Finding the thickness of a film with (010) faces that gives Ga (Cmce) its target work function

At which thickness of a film with (010) faces does the work function of Ga (Cmce) hit 4.34 eV, within 0.02 eV? We find out by running PBE+D3(BJ) calculations in CP2K. All structures used here come from an earlier relaxation with PBE. The choice is restricted to the settings we can actually run, which are 3.9, 7.7, 11.6 and 15.5 Å.

The first run, at 7.7 Å, gives 4.26 eV. This falls short of the target, but from one run the direction is unclear. A run at 3.9 Å gives 4.04 eV. That moved away from the target, so we switch to the other side and try 11.6 Å. Result: 4.35 eV. Good enough: it is inside the tolerance band around 4.34 eV, so no further runs are needed.